### Dependence of the band gap of ZrSeS (P3m1) on number of layers

The number of layers at which ZrSeS (P3m1) attains a band gap of 1.21 eV, within 0.01 eV, is sought through calculations with HSE06@PBE in GPAW. Structural relaxation preceded the calculations and was done with PBE+D3(BJ). The computed data cover only the settings 1, 2, 3 and 5 layers.

A first calculation at 1 layer yields 1.50 eV. With the first run at the end of the range already too high, the remaining candidates lie on one side. Of these, 2 layers comes next and gives 1.38 eV.

Continuing in the same direction to 5 layers gives 1.21 eV. The target of 1.21 eV is thus met within the tolerance.